## Finding a desired density among crystals that contain tin

This search covers 14 crystals that contain tin. We seek a density of 6.866 g/cm³ within 0.200 g/cm³. Each candidate is calculated in turn with PBE+rVV10L in VASP.

The table lists the mean atomic mass of each candidate, which is already known.

| candidate | mean atomic mass (u) |
|---|---|
| SnTeSe (P-3m1) | 108 |
| TiSnS4 (Imma) | 49 |
| SnS2 (P6_3/mmc) | 61 |
| SnP (rock salt) | 75 |
| Mg2Sn (antifluorite) | 56 |
| AuSn3 (Cu3Au type) | 138 |
| Ba3Hf2SnO9 (P4/mmm) | 69 |
| SnP3 (R-3m) | 53 |
| Ge4SnPb3 (P-43m) | 129 |
| SnH (P4_2/mmc) | 60 |
| Cu3Sn (Pmmn) | 77 |
| SnS2 (CdI2 type) | 61 |
| SnBiSbTe4 (R3m) | 137 |
| SnSb (rock salt) | 120 |

The choice follows a trend from earlier results for crystals that contain tin: where the mean atomic mass is higher, the density is mostly higher.

For Mg2Sn, the first candidate, the density is 3.530 g/cm³. Below the target, the search moves to a higher mean atomic mass and takes SnSb (120 u). This gives 6.855 g/cm³. The tolerance is met. The search is complete after two runs.